The aim is to find the pressure that brings the density of HfSnSO2 (P4/mmm) to 6.943 g/cm³, within a tolerance of 0.020 g/cm³. The calculations are carried out with r2SCAN in GPAW. Only the settings 0, 2, 4 and 6 GPa were available for the calculations.

At 6 GPa, the result was 7.269 g/cm³.

Since the value so far is too high and pressure raises the density, the search continued with 2 GPa. This run gave 7.064 g/cm³.

A linear estimate from the last two results places the target near -0.4 GPa. The run at 0 GPa, the closest setting available, gave 6.952 g/cm³.

The target is thus met within the tolerance, and the search concludes.